Finding the biaxial strain in the (001) plane at which SiO2 (rutile) has the wanted minimum direct gap

For SiO2 (rutile), the task is to tune the biaxial strain in the (001) plane until the minimum direct gap is 6.1 eV, within 0.1 eV. Each setting is calculated with WC in FLEUR. Before these calculations, the structures had already been relaxed with PBEsol. We can run the calculation at -3, -2, -1 and 0 %, but not at settings between these values.

Our first calculation was done at -2 %. It gives 5.8 eV. The result falls short of the target, but one run alone cannot show which way to move. We therefore ran -1 %, which gives 5.6 eV. A linear estimate from the two most recent runs gives about -3.5 %. The nearest available setting is -3 %, which yields 6.0 eV. This lies close enough to the target value of 6.1 eV, so no further runs are needed.